**A search over films with (11-20) faces for a given electron affinity**

The task is to find, among 14 films with (11-20) faces, a crystal with an electron affinity of 4.55 eV, within 0.06 eV. Candidates are calculated one after another with HSE06 in VASP. The geometries entering these calculations come from an earlier relaxation with PBE. The following table gives the band gap of the candidates, as obtained in earlier calculations.

| candidate | crystal structure | film | band gap (eV) |
|---|---|---|---|
| CaMg2Bi2(11-20) | P-3m1 | 9.6 Å | 1.060 |
| Al4Sb2AsP(11-20) | R3m | 10.5 Å | 1.157 |
| MgCd2O3(11-20) | P3m1 | 7.0 Å | 2.312 |
| Ga2In2AsP3(11-20) | R3m | 4.1 Å | 2.528 |
| LiInTe2(11-20) | P3m1 | 9.2 Å | 1.833 |
| SnPb2Se2S(11-20) | P3m1 | 8.6 Å | 1.540 |
| Pb2TeSe(11-20) | R-3m | 9.0 Å | 1.577 |
| Cd2SeS(11-20) | P3m1 | 6.4 Å | 2.770 |
| InBPN(11-20) | R3m | 6.8 Å | 1.239 |
| SiGe5(11-20) | P3m1 | 8.1 Å, H-capped | 1.702 |
| AlGaInAs3(11-20) | P3m1 | 6.2 Å | 1.014 |
| SiGe3(11-20) | P3m1 | 6.0 Å, H-capped | 2.617 |
| In2PN(11-20) | P3m1 | 5.8 Å | 1.279 |
| Li4SeS(11-20) | R-3m | 4.2 Å | 4.103 |

Among films with (11-20) faces, a larger band gap has mostly been found together with a smaller electron affinity in earlier results. The search makes use of this. The first candidate is SiGe5(11-20), and its electron affinity comes out as 3.24 eV. The result falls short of the target. The next candidate therefore has a smaller band gap: AlGaInAs3(11-20) (1.014 eV), which gives 4.52 eV. With this value the target of 4.55 eV is met within the tolerance, and this crystal is taken as the one sought.